At which strain along [0001] under uniaxial stress does the minimum direct gap of Cd2SeS (P3m1) come to 0.78 eV, within 0.01 eV? We answer this with PBE calculations in SIESTA. Calculations are only available at the following settings: -1.5, -0.75, 0, +0.75 and +1.5 %.

The first run, at -1.5 %, gives 0.87 eV.

A first run at the outermost setting gave a value that was too high. The only way to go from there is toward the other end, so we tried 0 % next and got 0.81 eV.

From a straight line through the two latest points, the target should lie near +0.75 %. At +0.75 %, the nearest available setting, we get 0.78 eV.

That is inside the tolerance for a target of 0.78 eV, so we stop after three runs.